Screening crystals that contain aluminium by Young's modulus

Which of 12 crystals that contain aluminium has a Young's modulus of 87 GPa, within 10 GPa? I worked through them one at a time with PET-MAD-S 1.6 calculations in UPET. For each candidate, the formation energy is known from earlier calculations and is shown below.

```
candidate           formation energy (eV/atom)
Ti3Al11W2 (P4mm)                       -0.3071
TaAl6Cu (P4/mmm)                       -0.1459
Al2In2SbAs3 (C2)                       -0.4152
AlIn3Sb2P2 (Cm)                        -0.2988
AlCuAg (Imma)                           0.1353
AlIn2As2P (Cm)                         -0.4627
ScAl3C3 (P6_3/mmc)                     -0.5318
Al2Ga5N7 (R-3m)                        -0.5641
AlGa2InSb4 (P3m1)                      -0.2172
AlGa2AsP2 (P3m1)                       -0.5593
Al2InF9 (P-3m1)                        -3.4966
Al3GaInP5 (Imm2)                       -0.6086
```

Earlier results for crystals that contain aluminium suggest that the Young's modulus is mostly lower when the formation energy is higher. That guided my choice.

The first candidate is Ti3Al11W2, and its Young's modulus comes out as 148 GPa.

Since the value is too high, the next choice is TaAl6Cu, whose formation energy is higher at -0.1459 eV/atom. The result is 140 GPa.

With the value too high, the next candidate is AlCuAg, with a higher formation energy (0.1353 eV/atom). It yields 93 GPa.

So this is the crystal I was looking for.